Finding the share of Ca replaced by Sr that gives Ca4Al6O13 (I-43m) a chosen lattice parameter a

For Ca4Al6O13 (I-43m), the question is which share of Ca replaced by Sr gives a lattice parameter a of 9.1483 Å within 0.0100 Å. It is answered with SevenNet-l3i5 calculations, run in SevenNet. Runs are possible at 0, 25, 50, 75 and 100 %, and not at any setting in between.

The first run, at 50 %, gives 9.0135 Å.

This is too low. With only one run, the direction is not yet known, so a second run is made at 75 %. It gives 9.0837 Å.

Following a straight line through the last two runs, the target lies near 98 %. The next run uses 100 %, the nearest setting, and gives 9.1539 Å.

Since this falls within the tolerance, the search is complete after three runs.